We search 9 crystals that contain osmium for one whose minimum direct gap equals 1.1 eV within 0.1 eV. Each candidate in turn gets a calculation with PBE in GPAW.

We start from the mean atomic mass of each candidate, which the table gives:

| candidate | structure | mean atomic mass (u) |
|---|---|---|
| OsSe2 | Pnnm | 116.1 |
| Ca2OsH6 | Fm-3m | 30.7 |
| Ba2OsH6 | Fm-3m | 52.3 |
| Na2OsO4 | P-62m | 42.9 |
| OsAsP | Pmn2_1 | 98.7 |
| OsSnS | Pmn2_1 | 113.7 |
| OsSnSe | Pmn2_1 | 129.3 |
| OsSnTe | Pmn2_1 | 145.5 |
| Sr2OsH6 | Fm-3m | 41.3 |

To choose among the candidates, the search uses what earlier results show for crystals that contain osmium, namely that a higher mean atomic mass mostly comes with a smaller minimum direct gap. Starting with Sr2OsH6, we find a minimum direct gap of 2.5 eV. Too high, so we pick a crystal with a higher mean atomic mass, namely OsSnS at 113.7 u. It yields 0.9 eV. A linear estimate gives a mean atomic mass of about 104.7 u. OsAsP comes nearest among the remaining candidates, with 98.7 u, and its result is 1.0 eV. That matches the target of 1.1 eV, and the search stops after three runs.